Question: at what thickness of a film with (100) faces does the surface energy of Ge3C (P-4m2) reach 0.77 J/m², within 0.02 J/m²? I answered this with PBEsol calculations in SIESTA 5.4.2. The setting can only take the values 5.4, 9.1, 12.7 and 16.3 Å.

Starting at 5.4 Å gives 1.10 J/m². Result of the first run is too high, and it was taken at the outermost setting. The search therefore continues on the only side left, with 9.1 Å, giving 0.95 J/m².

That step went the right way but not far enough, so next is 12.7 Å: 0.76 J/m². The target was 0.77 J/m², and this result is within the tolerance, which ends the search.